This section determines the biaxial strain in the (001) plane at which ZnSe (zinc blende) attains a band gap of 2.524 eV, with a tolerance of 0.001 eV. All runs use PBEsol0 in PySCF 2.15.1. The structures used here come from an earlier relaxation with PBE. The settings open to calculation are -1, -0.5, 0, +0.5 and +1 %.

The first run, at 0 %, gives 2.519 eV. The first result is too low. A second run at +0.5 % is needed to see the trend, and it gives 2.472 eV. This moved the result further from the target. The opposite side is tried next, at -0.5 %, with a result of 2.524 eV. This value is close enough to the target of 2.524 eV. No further run is needed.